# Tuning the mean nearest-neighbour distance of Sb2TeSeS (R3m) through the biaxial strain in the (0001) plane

We search for the biaxial strain in the (0001) plane that gives Sb2TeSeS (R3m) a mean nearest-neighbour distance of 2.870 Å within 0.001 Å. The mean nearest-neighbour distance is calculated with PBE+D3(BJ) in VASP 6.6.1. Only the settings -0.75, 0, +0.75 and +1.5 % are available for calculation.

Starting at 0 %, the result is 2.856 Å. The last result was too low. The relevant physical fact is that stretching a crystal usually moves its atoms apart. Accordingly, +0.75 % was chosen next. This run gave 2.863 Å. From a straight line through the last two results, the target lies at about +1.50 %. The next run is at +1.5 % and gives 2.870 Å. This is within the tolerance. The search is complete.